At which strain along [1-100] under uniaxial stress does the density of TaNbS4 (P-3m1) reach 5.98 g/cm³, within 0.01 g/cm³? This is determined here through PBE+D3(BJ) calculations in GPAW. The admissible settings are limited to -1.2, 0, +1.2 and +2.4 %.

The search begins at 0 %, which gives 6.06 g/cm³. At this stage the result is too high. It is known that stretching a crystal usually lowers its density. The search therefore moves to +1.2 %, where the value is 6.02 g/cm³. The straight line through the previous two results meets the target at about +2.4 %. Taking the nearest available setting, +2.4 %, the value obtained is 5.97 g/cm³. The value is sufficiently close to the target of 5.98 g/cm³, and the search is complete after three runs.